We are given 13 crystals of space group Imma. We look for one whose Debye temperature equals 218.65 K to within 20.00 K. Each candidate is calculated separately with PET-OMat-S in UPET.

Earlier calculations provide one number per candidate, the mean nearest-neighbour distance. The table shows them.

| candidate | mean nearest-neighbour distance (Å) |
|---|---|
| CeCoRu | 2.6748 |
| CeFeRu | 2.6582 |
| KPbBi | 3.5307 |
| CeCrRu | 2.6037 |
| TiTaMo | 2.7433 |
| Hf2SiN4 | 2.0047 |
| ZnSnH6 | 1.8281 |
| TiCrN2 | 2.0849 |
| NbCrN2 | 2.1102 |
| Fe2RuSn3 | 2.6386 |
| VRu | 2.5456 |
| MnFeNi5Pt | 2.5016 |
| TiVW | 2.7106 |

We can use a trend found in earlier results for crystals of space group Imma. In these crystals, the Debye temperature is mostly lower where the mean nearest-neighbour distance is larger. That guides our choice.

1. The search begins with Hf2SiN4, which gives 466.21 K.
2. We are above the target. We therefore move to a larger mean nearest-neighbour distance. The candidate CeCrRu has 2.6037 Å and gives 184.93 K.
3. A straight line through the last two results puts the target at a mean nearest-neighbour distance of about 2.5319 Å. Of the remaining crystals, VRu comes nearest, with 2.5456 Å. It gives 458.41 K.

Step one is to fix the range. By the search rule and the results so far, the mean nearest-neighbour distance of the wanted crystal lies between 2.5456 Å and 2.6037 Å. Step two is to compare the untried candidates with this range. No candidate falls within it. The closest result stays with CeCrRu, at 184.93 K.